Tuning the density of K2S (antifluorite) by share of S replaced by Se

To establish the share of S replaced by Se at which the density of K2S (antifluorite) equaled 1.977 g/cm³ to within 0.030 g/cm³, a series of PET-OMAD-S calculations was run in UPET. Only the settings 0, 25, 50, 75 and 100 % were available for the calculations.

At 50 %, the initial run resulted in 2.127 g/cm³. As the value lay above the target and its dependence on the setting was not yet known, a second point at 100 % was calculated. It gave 2.367 g/cm³. Drawing a straight line through the last two points gave an estimate of about 19 %. The nearest available setting was 25 %, which gave 1.997 g/cm³. With this value within the tolerance, the search ended.

All runs described above are listed below in the order in which they were carried out.

| share replaced (%) | density (g/cm³) |
|---|---|
| 50 | 2.127 |
| 100 | 2.367 |
| 25 | 1.997 |